Searching crystals that contain gallium for a given longitudinal speed of sound

Among 11 crystals that contain gallium, we look for one with a longitudinal speed of sound within 0.100 km/s of 5.574 km/s. Calculations with PBE in the unnamed plane-wave code are run for one candidate at a time.

From earlier calculations we know the mean nearest-neighbour distance of each candidate. These values are collected below.

```
candidate,structure,mean nearest-neighbour distance (Å)
Ba2GaSbO6,P4/mmm,2.1660
Al5GaP6,P31m,2.3817
Sc3GaO6,R-3,2.0488
GaIn3N4,P-43m,2.0671
LaGaB2O6,R3,1.5533
Al5GaAs6,P31m,2.4780
Ga7Sb3As4,R3,2.5362
AlGa2InSb4,Cm,2.7088
GaIn2Sb3,Imm2,2.7549
Al5GaN6,P31m,1.9074
YGa2N3,P-3m1,2.2264
```

Among crystals that contain gallium, a larger mean nearest-neighbour distance mostly goes with a lower longitudinal speed of sound, according to earlier results. We use this to choose the next candidate.

The first candidate is GaIn2Sb3, with a longitudinal speed of sound of 3.556 km/s. The value falls short of the target, which points to a crystal with a smaller mean nearest-neighbour distance. Al5GaP6 has 2.3817 Å, and its calculation gives 7.441 km/s. A linear estimate based on the last two results points to a mean nearest-neighbour distance of about 2.5610 Å. We take Ga7Sb3As4, whose mean nearest-neighbour distance of 2.5362 Å is closest among those left, and get 4.280 km/s. The linear estimate from the last two results is a mean nearest-neighbour distance of about 2.4730 Å. Of the crystals left, Al5GaAs6, at 2.4780 Å, is nearest, and it gives 5.538 km/s. Its value matches the target of 5.574 km/s within the tolerance, and the search stops after four runs.